AlCuO2 (R-3m): setting the band gap by adjusting the strain along [0001] under uniaxial stress

To find the strain along [0001] under uniaxial stress at which AlCuO2 (R-3m) has a band gap of 3.388 eV (within 0.020 eV), I did a series of HSE06 runs with VASP. We can run at -2, -1, 0, +1 and +2 %, but not at anything in between or beyond those.

At −2 %, the starting point, the result was 3.692 eV. The first run used a setting at one end of the range, and its result was too high. That leaves only the settings on one side, so I tried −1 % next, which gave 3.590 eV.

Fitting a straight line to the last two runs points to about +1.0 %. The run at +1 %, as close to that as the settings allow, gave 3.384 eV. That falls within the tolerance, so no further runs were needed.